### Screening crystals that contain aluminium for a target band gap

To find a band gap of 0.78 eV, within 0.10 eV, among 12 crystals that contain aluminium, we calculate the band gap of single candidates in turn, with PBEsol in VASP. Below is the mean nearest-neighbour distance of each candidate, taken from earlier calculations.

| candidate | structure | mean nearest-neighbour distance (Å) |
|---|---|---|
| InAlN2 | Cmmm | 2.113 |
| Al4TeS3 | Pm-3m | 2.672 |
| TiAlAgPd | F-43m | 2.708 |
| AlSb | P4_2/mnm | 2.659 |
| Al3Ag | C2/m | 2.750 |
| MgZrAlRu | F-43m | 2.794 |
| Nb2AlCN2 | I4mm | 2.098 |
| Y2Sc3AlN6 | Cm | 2.177 |
| Al4GaInAs2P4 | C2 | 2.401 |
| LiAlGeO4 | I-4 | 1.802 |
| AlAgCl4 | P-42c | 2.219 |
| Al10Sb5As4P | P1 | 2.496 |

We let earlier results for crystals that contain aluminium guide the choice. In those, a larger mean nearest-neighbour distance mostly came with a smaller band gap.

1. Starting with Al10Sb5As4P, we obtain 0.95 eV.
2. This is too high, so we turn to a crystal with a larger mean nearest-neighbour distance: AlSb, whose mean nearest-neighbour distance is 2.659 Å. It gives 0.72 eV.

That is close enough to the target of 0.78 eV, so this crystal is our answer.